# Screening longitudinal speeds of sound of crystals of space group P4/mmm that contain nitrogen

This entry looks for a longitudinal speed of sound of 5.296 km/s, to within 0.100 km/s, among 10 crystals of space group P4/mmm that contain nitrogen, calculating one candidate at a time with PET-OMat-S in UPET.

Known mean atomic mass for all candidates:

| candidate | mean atomic mass (u) |
|---|---|
| Ta2SiN | 101.0 |
| Sc3InN4 | 38.2 |
| SrCoNO2 | 38.5 |
| HfRuN2 | 76.9 |
| Mn6PtIrN2 | 74.5 |
| ZrTaCN | 74.5 |
| ZrGeN2 | 48.0 |
| Mg2Mn6CN | 40.4 |
| ZrHfCN | 73.9 |
| Ti2PN | 35.2 |

For crystals of space group P4/mmm that contain nitrogen, past results show a higher mean atomic mass usually together with a lower longitudinal speed of sound. Candidates are picked accordingly.

A first calculation on SrCoNO2 returns 5.587 km/s.

Above target, so the next pick is Mg2Mn6CN, whose mean atomic mass, 40.4 u, is higher. Result: 5.563 km/s.

Too high. Next is ZrHfCN, which has a higher mean atomic mass (73.9 u), giving 6.793 km/s.

ZrHfCN moves the value away from the target, contrary to the rule of thumb. The mean atomic mass alone does not decide the outcome, so the search continues. With the value too high, HfRuN2 comes next for its higher mean atomic mass of 76.9 u, and it gives 6.009 km/s.

With the value too high, Ta2SiN comes next for its higher mean atomic mass of 101.0 u, and it gives 5.316 km/s.

Close enough to 5.296 km/s. This crystal is the one, found after five runs.